## Reaching a target volume per atom in VSn2 (Fddd) through the strain along [010] under uniaxial stress

The question is at which strain along [010] under uniaxial stress the volume per atom of VSn2 (Fddd) reaches 19.67 Å³, within 0.01 Å³. I answered it with PET-OMAD-S calculations in UPET. Only -0.8, 0, +0.8 and +1.6 % are available as settings for the runs.

A first calculation at 0 % returns 19.60 Å³. So far the value is too low. The next setting follows from the fact that stretching a crystal usually gives it more volume, which points to +0.8 %. Its result is 19.67 Å³. With this result inside the tolerance, the search is complete after two runs.